**Looking through crystals of two elements for the target extinction coefficient at 589 nm**

Which of 10 crystals of two elements reaches an extinction coefficient at 589 nm of 1.7, within 0.1? We compute candidates one by one using r2SCAN+rVV10 in VASP 6.6.1. For each candidate, the band gap is already known from earlier calculations. The table collects these values.

| candidate | band gap (eV) |
|---|---|
| TiSe5 (Cmcm) | 0.00 |
| NbPt (CsCl type) | 0.00 |
| ZrS2 (CdI2 type) | 1.17 |
| CO2 (Cmce) | 7.16 |
| TiPt (CsCl type) | 0.00 |
| SnS2 (P6_3mc) | 1.56 |
| VPt (CsCl type) | 0.00 |
| Ge2O3 (R-3) | 3.14 |
| SnS (Cmcm) | 0.30 |
| Mg2C3 (Pnnm) | 1.93 |

The choice follows a trend from earlier results: in crystals of two elements, the band gap and extinction coefficient at 589 nm mostly move in opposite directions, so a larger band gap points to a lower extinction coefficient at 589 nm.

SnS2 goes first, with an extinction coefficient at 589 nm of 0.0.

That is too low, so we move to a crystal with a smaller band gap: TiSe5, at 0.00 eV. It gives 2.6.

A straight line through the last two results puts the target at a band gap of about 0.54 eV. Of the candidates left, SnS comes nearest (0.30 eV) and gives 1.7.

That matches 1.7, and the search ends with this crystal after three runs.